### Searching crystals of space group P2/m that contain germanium for a target volume per atom

We search 10 crystals of space group P2/m that contain germanium for one with a volume per atom of 18.5 Å³, within 0.3 Å³. Each candidate is calculated in turn with PET-OMat-S in UPET 0.3.1.

We already know the mean atomic mass of all candidates. It is listed here.

| candidate | mean atomic mass (u) |
|---|---|
| Ti4Si3Ge | 43.5 |
| Ge3Sn | 84.1 |
| CrMoGe2S2 | 59.6 |
| Ge3C | 57.5 |
| Ti2SiGe | 49.1 |
| GeSn3O8 | 46.4 |
| Zr4Si3Ge | 65.2 |
| Hf4Si3Ge | 108.9 |
| Hf3GeO8 | 61.3 |
| In2Au3Pd2Ge3 | 125.1 |

Earlier results for crystals of space group P2/m that contain germanium show that those with a higher mean atomic mass mostly have a larger volume per atom. This guides the choice of candidates. For Ge3Sn, the first candidate, the volume per atom is 27.0 Å³. The result is above the target. Next is Ti4Si3Ge, with a lower mean atomic mass of 43.5 u, which gives 15.1 Å³. A straight line through the last two results puts the target at a mean atomic mass of about 55.1 u. Of the crystals left, Ge3C comes nearest, at 57.5 u, and gives 18.1 Å³. A linear estimate from the last two results places the target near a mean atomic mass of 59.4 u. The closest remaining candidate is CrMoGe2S2, with 59.6 u. It gives 17.6 Å³. With CrMoGe2S2, we moved away from the target, which the rule of thumb did not predict. The mean atomic mass alone does not decide the outcome. The search continues. We need a higher value, so we choose Zr4Si3Ge with its higher mean atomic mass of 65.2 u. It gives 18.6 Å³. This crystal is the one we were looking for.